One at a time, candidates from 10 crystals that contain silicon are calculated with SevenNet-l3i5 in SevenNet 0.13.0 until one shows a Young's modulus of 94 GPa, within 6 GPa.

The table below lists the formation energy of each candidate, taken from calculations made earlier.

| candidate | structure | formation energy (eV/atom) |
|---|---|---|
| Ni3PdSi4 | Pmc2_1 | -0.5017 |
| Ti3SiC4 | P-43m | -0.1331 |
| ZnSiN2 | R3m | -0.5226 |
| BaSiO3 | cubic perovskite | -2.4254 |
| Ni3RuSi8 | P4/mmm | -0.3975 |
| PtIrSiGe | Pm | -0.5577 |
| Hf2SiGeO8 | C222 | -2.6784 |
| CoIrSiGe | P2_1 | -0.4237 |
| TiSi2SnO8 | I-4m2 | -2.4145 |
| Co2Ni2RuSi10 | R-3m | -0.4287 |

Since earlier results for crystals that contain silicon mostly pair a higher formation energy with a lower Young's modulus, the candidates are chosen accordingly.

The search starts with Co2Ni2RuSi10, which gives 74 GPa. Since the value is too low, PtIrSiGe is chosen next for its lower formation energy of -0.5577 eV/atom. It yields 93 GPa. With this result the search is complete after two runs, and this crystal is the one sought.